This entry searches 13 crystals that contain manganese for a longitudinal speed of sound of 6.67 km/s within 0.10 km/s. Each candidate is calculated in turn with PET-OMat-S in UPET.

Candidates listed with their known mean atomic mass:

| candidate | mean atomic mass (u) |
|---|---|
| MnAl2W (P4/mmm) | 73.2 |
| MnGaPtRu (F-43m) | 105.2 |
| Mn2Cd4Se3S3 (P3m1) | 74.4 |
| MnNi2Pd2Pt3 (Cmmm) | 121.3 |
| Mn4BC (Pbcm) | 40.4 |
| MnFeNiPd (Pmm2) | 69.0 |
| Ta2MnFeO8 (Cm) | 50.1 |
| MnInNiCu (P4/nmm) | 73.0 |
| Eu2MnCrSb4 (Imm2) | 112.2 |
| MgMnO2 (Cm) | 27.8 |
| Mn2Fe2Co (I4mm) | 56.1 |
| KLiMnS2 (I-4m2) | 33.0 |
| MnCoNi2 (P3m1) | 57.8 |

Earlier results for crystals that contain manganese show that those with a higher mean atomic mass mostly have a lower longitudinal speed of sound. This trend guides the choice of candidates, and it applies only to crystals that contain manganese.

A first calculation for MnNi2Pd2Pt3 yields 4.19 km/s. Below target, so a lower mean atomic mass is needed. MnCoNi2, at 57.8 u, gives 5.45 km/s. The result falls short of the target. Next is MgMnO2, whose mean atomic mass is lower at 27.8 u, and it gives 6.70 km/s. This crystal is the one sought, and the search ends after three runs.